At which strain along [110] under uniaxial stress does the density of Ta2RuW (P4/mmm) reach 16.59 g/cm³, within 0.02 g/cm³? Calculations with PBEsol in the unnamed code answer this. The available runs use -3, -1.5, 0, +1.5 and +3 %, and nothing lies in between.

The search begins at 0 %, which gives 16.78 g/cm³.

The current result is too high. Since stretching a crystal usually lowers its density, the next run moves to +3 %, which gives 16.59 g/cm³. This lies within the tolerance, so the search stops after two runs.